Finding a crystal with a given Debye temperature among crystals of space group Pnnm

We are looking for a crystal among 10 crystals of space group Pnnm whose Debye temperature is 563.7 K to within 10.0 K. The Debye temperature is calculated for one candidate after another, using PBEsol in VASP.

The following table gives, for each candidate, the mean nearest-neighbour distance found in earlier calculations.

```
candidate  mean nearest-neighbour distance (Å)
CuSe2                                    2.417
CaCl2                                    2.719
OsP2                                     2.275
InSe                                     2.646
FeSe2                                    2.330
RuSb2                                    2.615
RuAs2                                    2.434
CdCl2                                    2.597
RuBi2                                    2.701
RuP2                                     2.270
```

For crystals of space group Pnnm, earlier results show that the mean nearest-neighbour distance and the Debye temperature mostly move in opposite directions, so that a larger mean nearest-neighbour distance goes with a lower Debye temperature. We used this trend to pick the next candidate.

We start with RuBi2. Its Debye temperature is 254.3 K. That lies below the target, so we move to FeSe2, which has a smaller mean nearest-neighbour distance of 2.330 Å. The calculation gives 486.3 K. This is too low, so we next take a crystal with a smaller mean nearest-neighbour distance: RuP2, whose mean nearest-neighbour distance is 2.270 Å. It gives 656.0 K. From a linear estimate based on the last two results, a mean nearest-neighbour distance of about 2.303 Å should reach the target. The best match left is OsP2, at 2.275 Å, which gives 558.7 K. With this result the crystal meets the requirement, and the search stops.